This search looks for the share of Rh replaced by Ru that brings the density of Rh (fcc) to 12.418 g/cm³ within 0.003 g/cm³. All runs use optB86b-vdW in VASP. Runs are possible only at the following settings: 0, 25, 50, 75 and 100 %.

At 50 %, the first result is 12.403 g/cm³. That is too low, and one run does not show which way to go, so a second run follows at 75 %. It gives 12.373 g/cm³. Wrong direction. Turning to the other side, 25 % gives 12.412 g/cm³. Going further in the same direction, the run at 0 % gives 12.419 g/cm³. With this result inside the tolerance, no further runs are needed.

The table below lists every run described above, in the order in which it was made.

| share replaced (%) | density (g/cm³) |
|---|---|
| 50 | 12.403 |
| 75 | 12.373 |
| 25 | 12.412 |
| 0 | 12.419 |